### Strain along [1-100] under uniaxial stress required for a target density in Si3Ge5 (P3m1)

The question considered is which strain along [1-100] under uniaxial stress brings the density of Si3Ge5 (P3m1) to 4.283 g/cm³, with a tolerance of 0.006 g/cm³. It is answered by Tersoff calculations in LAMMPS 22 Jul 2025. Calculations are available only at the following settings: 0, +1.2, +2.4 and +3.6 %.

The search begins at 0 %, where the result is 4.300 g/cm³. As stretching a crystal usually lowers its density, and the value obtained so far was too high, the search continued with +2.4 %. The result was 4.241 g/cm³. From the last two points, a linear estimate puts the target at roughly +0.7 %. The nearest setting is +1.2 %, where the result is 4.270 g/cm³. The search ends without a match. Settings 0 % and +1.2 % are neighbours, and their results bracket 4.283 g/cm³, yet both fall outside the tolerance. Linear interpolation places the target at roughly +0.7 %. The nearest result is that of +1.2 %, namely 4.270 g/cm³.